Here the task is to find, among 15 crystals of three elements, a crystal whose longitudinal speed of sound is 2.74 km/s, with a tolerance of 0.20 km/s. Each candidate is calculated separately with MACE-MPA-0, running MACE 0.3.16. What I have to start with is the mean atomic mass of each candidate, listed below.

| candidate | structure | mean atomic mass (u) |
|---|---|---|
| ZrGeO3 | cubic perovskite | 42.37 |
| NbRuO4 | Cmmm | 43.00 |
| TiAlO3 | R3c | 24.57 |
| RbInS2 | I4/mcm | 66.10 |
| TiNbRu4 | F-43m | 90.84 |
| YPdSn | half-Heusler | 104.68 |
| MnRuP2 | Pmc2_1 | 54.49 |
| MgHfO3 | R3c | 50.16 |
| TiNbMo2 | P2/m | 83.17 |
| CsPbBr3 | cubic perovskite | 115.96 |
| Y2CuO4 | I4/mmm | 43.62 |
| Mn2Fe3Co3 | Pmmm | 56.78 |
| BaTeO4 | I4_1/a | 54.82 |
| In5AsP4 | I-4m2 | 77.29 |
| TaNbC | P3m1 | 95.29 |

I rely on a pattern seen earlier for crystals of three elements: those with a higher mean atomic mass mostly show a lower longitudinal speed of sound.

Starting with BaTeO4, I get 4.21 km/s.

Too high, then. I move to In5AsP4, whose mean atomic mass is higher at 77.29 u, and get 4.64 km/s.

With In5AsP4 the value went the wrong way, contrary to the rule of thumb. Clearly the mean atomic mass does not decide everything, and the search continues. Since the value lies above the target, I choose a crystal with a higher mean atomic mass. This is YPdSn (104.68 u), which gives 3.59 km/s.

The result is too high. The next candidate should have a higher mean atomic mass, so I take CsPbBr3, with 115.96 u, and obtain 2.67 km/s.

This is near enough to 2.74 km/s, and I take this crystal as the one sought.